Goal of this workflow: a minimum direct gap of 3.55 eV (within 0.02 eV) for CsInCl4 (P4_2/nmc), reached by adjusting the pressure. Each run is a PBEsol calculation in VASP 6.6.1. Calculations are possible at 0, 2, 4 and 8 GPa, and at no other settings.

Running at 0 GPa first, we obtain 3.77 eV. With the first run at the end of the range already too high, every remaining candidate lies on one side. The workflow picks 2 GPa and obtains 3.61 eV. The direction is right and the step was too short. Going on to 4 GPa, we get 3.52 eV. This search finishes without a setting inside the tolerance. The target of 3.55 eV sits between the results of the neighbouring settings 2 GPa and 4 GPa. The better of the two is 4 GPa, giving 3.52 eV, and a straight line between them meets the target at roughly 3.3 GPa.